### Search over biaxial strain in the (001) plane for the strain normal to the plane of NbPS4 (I-4)

This search looks for the biaxial strain in the (001) plane at which the strain normal to the plane of NbPS4 (I-4) comes to 2.093 %, to within 0.200 %. r2SCAN calculations, run in the unnamed code. Only -2, -1, +1 and +2 % are open for calculation.

First run at +2 % gives -2.238 %. Current result: too low. Because a crystal that is stretched in a plane usually gets thinner across it, -1 % is the setting to try next. The run gives 1.099 %. Straight-line estimate: -1.9 %. Next run at -2 %, the nearest available, returns 2.183 %. This is within tolerance of the target, so the search ends.